We sought the biaxial strain in the (001) plane at which the mean nearest-neighbour distance of TaCrN2 (P4/mmm) reaches 2.1049 Å, within 0.0020 Å. The mean nearest-neighbour distance was calculated with PBEsol in SIESTA 5.4.2. Only 0, +1.5, +3 and +4.5 % are available as settings for the runs.

At 0 %, the result is 2.1169 Å.

The result of the first run was too high. That run used a setting at the end of the range, so only one side was left to search. With +1.5 %, the value was 2.1053 Å.

The result is close enough to 2.1049 Å, so no further runs were needed.